The aim is to find, among 10 crystals that contain oxygen, one with a mean nearest-neighbour distance of 2.4204 Å within 0.0200 Å. Candidates are calculated one by one using r2SCAN in VASP 6.6.1. Each candidate's mean atomic mass has already been determined and is shown in the following table.

| candidate | structure | mean atomic mass (u) |
|---|---|---|
| TiWSi2O8 | Pmm2 | 34.66 |
| HfSnO3 | R3m | 69.04 |
| MnCuO2 | P-1 | 37.62 |
| Sr2Ti2Bi2OF2 | I4/mmm | 82.55 |
| Ca4BiSbO | Cmcm | 72.44 |
| ScTaO4 | C2/m | 48.32 |
| Sr2OsGeO6 | Fm-3m | 53.41 |
| TiRuPb4O8 | Cmmm | 78.98 |
| MgZn3O4 | Cmc2_1 | 35.56 |
| Nb2Pb4O9 | P-3m1 | 77.24 |

Earlier results for crystals that contain oxygen show that those with a higher mean atomic mass mostly have a larger mean nearest-neighbour distance, and this guides the choice of the next candidate.

The first candidate is ScTaO4, with a calculated mean nearest-neighbour distance of 1.9392 Å. Too low. The next choice is TiRuPb4O8, whose mean atomic mass of 78.98 u is higher, and it yields 2.1270 Å. The result lies below the target. We therefore move to a higher mean atomic mass and try Sr2Ti2Bi2OF2 (82.55 u), which gives 2.4466 Å. After three runs, the workflow stops without finding a suitable crystal. The rule that guided the search, taken together with the values obtained, places the required mean atomic mass between 78.98 u and 82.55 u. No untried candidate lies within that interval. The nearest value came from Sr2Ti2Bi2OF2, with 2.4466 Å.